This search concerns Cd2TeSe (R3m). We want its in-plane stress to come to 1.432 GPa, within 0.300 GPa, by choosing the biaxial strain in the (0001) plane. Each setting is calculated with Stillinger-Weber in LAMMPS. The runs are limited to -3, -1.5, +1.5 and +3 %.

The first run is at +3 %. It gives 2.616 GPa.

So far the result is too high. Since more stretching needs more tensile stress, we move to +1.5 %. The result is 1.354 GPa. This value is close enough to the target. No further runs are needed.